## Pressure as a control on the mean nearest-neighbour distance of Al3Cu3N2F6 (P-4m2)

At which pressure would the mean nearest-neighbour distance of Al3Cu3N2F6 (P-4m2) come to 1.929 Å, within 0.001 Å? We answered this with PET-MAD-S 1.6 runs in UPET 0.3.1. The available runs covered 0, 2, 4 and 8 GPa and no other settings.

A first run at 0 GPa gave 1.939 Å. The result so far was too high. It is known that pressure usually brings the atoms closer together, so 4 GPa was chosen next and gave 1.928 Å.

The value was within the tolerance, which ended the search. By interpolation, the setting for exactly 1.929 Å was about 3.64 GPa.